Which of 10 crystals that contain lutetium has a band gap of 4.44 eV, within 0.20 eV? To answer this, the band gap is computed with PBEsol, using VASP, for one candidate at a time. Structural relaxation was done separately, with PBE, before the properties were calculated.

The mean atomic mass of each candidate is already known and is listed in the table below.

| candidate | mean atomic mass (u) |
|---|---|
| LuNi2B2C (I4/mmm) | 54.3 |
| LuScO3 (R-3c) | 53.6 |
| Lu4ZrSe4O4 (C2/m) | 90.1 |
| LuSc3Al2Ga2O12 (R3) | 34.8 |
| LuScAlGaO6 (R3) | 41.3 |
| LuGaO3 (C2/m) | 58.5 |
| LuYTa2O8 (C2) | 62.8 |
| Lu2Si2O7 (C2/m) | 47.1 |
| Lu2YN3 (Immm) | 80.1 |
| LaLuO3 (P3m1) | 72.4 |

Earlier results for crystals that contain lutetium show that those with a higher mean atomic mass mostly have a smaller band gap. This guides the choice of candidates.

For the first candidate, LaLuO3, the calculated band gap is 4.12 eV. The result lies below the target, so the search turns to LuYTa2O8, whose mean atomic mass of 62.8 u is lower. Its calculated value is 4.04 eV. Contrary to the rule of thumb, LuYTa2O8 gives a value further from the target. This shows that the mean atomic mass does not decide the outcome alone, and the search goes on. Because the last result is too low, the search moves to a crystal with a lower mean atomic mass, namely LuNi2B2C (54.3 u). The result is 0.00 eV. Here the rule of thumb fails: LuNi2B2C moves the result away from the target. The mean atomic mass alone cannot predict the outcome, so the search proceeds. Since the result is below the target, a crystal with a lower mean atomic mass is chosen next. This is LuSc3Al2Ga2O12, whose mean atomic mass is 34.8 u, and its result is 4.27 eV. This crystal meets the target of 4.44 eV within the tolerance, and the search ends after four runs.